**Matching a required effective hole mass within a set of crystals of three elements**

Calculations with AM05 in ABINIT are used to find which of 11 crystals of three elements has an effective hole mass of 0.647 mₑ, within 0.030 mₑ. They are made for one candidate at a time. We begin from the minimum direct gap of the candidates, available from earlier calculations and listed below.

| candidate | structure | minimum direct gap (eV) |
|---|---|---|
| TaIrGe | half-Heusler | 1.6 |
| Li2P2C | I4/mmm | 1.0 |
| TaIrSi | half-Heusler | 1.4 |
| GaAlN2 | P3m1 | 2.8 |
| HfSiC2 | P3m1 | 1.3 |
| BaNaF3 | cubic perovskite | 6.1 |
| TaIrSn | half-Heusler | 1.6 |
| ScAgSe2 | P-3m1 | 1.0 |
| SrMgO2 | P4/mmm | 2.0 |
| Al3AsP2 | Imm2 | 1.5 |
| Li2CN2 | I4/mmm | 3.8 |

The choice is guided by what earlier results show for crystals of three elements: a larger minimum direct gap usually comes with a larger effective hole mass.

For Li2CN2, the first candidate, the calculation gives an effective hole mass of 1.144 mₑ. Since the value is too high, the next candidate is SrMgO2, with a smaller minimum direct gap of 2.0 eV. Its result is 1.043 mₑ. This is too high, so the next candidate should have a smaller minimum direct gap: Li2P2C, with a minimum direct gap of 1.0 eV. It gives 0.312 mₑ. A linear estimate from the last two results places the target near a minimum direct gap of 1.5 eV. The closest candidate left is Al3AsP2, with 1.5 eV. It yields 0.310 mₑ. With Al3AsP2 the value moved the wrong way. The minimum direct gap guides the search, but it does not decide everything, and we carry on. To bring the value up, we move to a larger minimum direct gap and take TaIrGe, at 1.6 eV. The calculation gives 0.647 mₑ. With this, the crystal that matches the target of 0.647 mₑ has been found.